### Targeting a prescribed band gap of ScAl2Ga3N6 (P3m1) via the pressure

Calculations with PBEsol (VASP 6.6.1) are used to find the pressure that brings the band gap of ScAl2Ga3N6 (P3m1) to 2.67 eV, within 0.01 eV. Calculations are available only at the following settings: 0, 2, 4 and 8 GPa.

At 0 GPa, the initial calculation yields 2.60 eV. An extreme setting was tried first. Its result was too low, which leaves only the settings on one side of it. Of these, 2 GPa is run next and gives 2.67 eV. The target of 2.67 eV is thus reached within tolerance after two runs.